In this exercise, the biaxial strain in the (0001) plane is varied until the density of ScZnGaO4 (R3m) equals 5.09 g/cm³ within 0.01 g/cm³. The values are calculated with r2SCAN using VASP. The search is restricted to the settings at which runs can be performed, namely -1.2, 0, +1.2 and +2.4 %.

Starting at +2.4 %, we obtain 4.97 g/cm³. We know from physics that stretching a crystal usually lowers its density. With the present value too low, the appropriate next setting is 0 %, and the calculation there gives 5.10 g/cm³. This lies within the tolerance of the target, and the search ends here after two runs.